## Matching a required density within crystals that contain aluminium

Out of 11 crystals that contain aluminium, I want one whose density comes to 5.2 g/cm³ within 0.2 g/cm³. The calculations use r2SCAN in VASP 6.6.1, and I do them for one candidate at a time.

For each candidate I already have the mean atomic mass:

```json
[
  {"candidate": "AlIn2Sb2As", "structure": "I-4m2", "mean atomic mass (u)": 96},
  {"candidate": "Nb15Al", "structure": "Pm-3m", "mean atomic mass (u)": 89},
  {"candidate": "Al2Cu5Ag", "structure": "R-3m", "mean atomic mass (u)": 60},
  {"candidate": "Al2GaN3", "structure": "C222", "mean atomic mass (u)": 28},
  {"candidate": "Sc5AlInN7", "structure": "Cm", "mean atomic mass (u)": 33},
  {"candidate": "YAl2Ni", "structure": "P4/mmm", "mean atomic mass (u)": 50},
  {"candidate": "LiAlGe", "structure": "P4/nmm", "mean atomic mass (u)": 36},
  {"candidate": "AlPt", "structure": "CsCl type", "mean atomic mass (u)": 111},
  {"candidate": "ScTaNbAlO8", "structure": "Cm", "mean atomic mass (u)": 39},
  {"candidate": "LiAlSn2O6", "structure": "P4/mmm", "mean atomic mass (u)": 37},
  {"candidate": "YScAl4N6", "structure": "Pm", "mean atomic mass (u)": 27}
]
```

Earlier results for crystals that contain aluminium show that those with a higher mean atomic mass mostly have a higher density. I used this to guide the choice.

For Sc5AlInN7, the first candidate, I get 4.9 g/cm³. The value lies below the target, which points to a higher mean atomic mass. The next candidate is LiAlSn2O6, with 37 u, and it yields 4.9 g/cm³. Below the target, so next comes ScTaNbAlO8, whose mean atomic mass is higher at 39 u. It gives 5.1 g/cm³. The result meets the target value 5.2 g/cm³, so this is the crystal I was looking for.